The task is to find the strain along [001] under uniaxial stress at which TaNbCN (P4/mmm) has a mean nearest-neighbour distance of 2.2013 Å, within 0.0007 Å. The calculations use PET-OMAD-S in UPET. Runs are possible only at 0, +1.5, +3 and +4.5 %.

A first calculation at +3 % yields 2.1921 Å.

The result lies below the target. The direction is not yet known from a single run. A second run at 0 % gives 2.2017 Å. This meets the target of 2.2013 Å. The search took two runs.